I look for a minimum direct gap of 0.89 eV, within 0.10 eV, among 12 crystals that contain germanium. The calculations are done with LDA in CP2K, one crystal at a time.

The table below lists the mean nearest-neighbour distance of every candidate, taken from earlier calculations.

\begin{tabular}{lrr}
\hline
candidate & structure & mean nearest-neighbour distance (Å) \\
\hline
Ga2Ge2O5 & P-3m1 & 2.10 \\
Si11Ge & P-4m2 & 2.34 \\
ZrGeO4 & Cmmm & 1.92 \\
ZnGeAs2 & I-42d & 2.42 \\
Si6GeSn & Pm & 2.36 \\
YGe2SbTe5 & P3m1 & 2.93 \\
Ge2SnTe3 & Cm & 2.85 \\
MgAg2GeSe4 & I-4 & 2.45 \\
CaGeH2O4 & I-42d & 1.42 \\
SiGe5N8 & Pm & 1.79 \\
Ge4SnTe5 & Cm & 2.83 \\
MgGeAsP & I2\_12\_12\_1 & 2.40 \\
\hline
\end{tabular}

Earlier results for crystals that contain germanium show that those with a larger mean nearest-neighbour distance mostly have a smaller minimum direct gap. I use this to guide my choice.

Starting with ZnGeAs2, I get 0.28 eV. Since the value lies below the target, I choose a crystal with a smaller mean nearest-neighbour distance. This is Ga2Ge2O5 (2.10 Å), which gives 0.95 eV. That is within the tolerance, so this is the crystal I was looking for.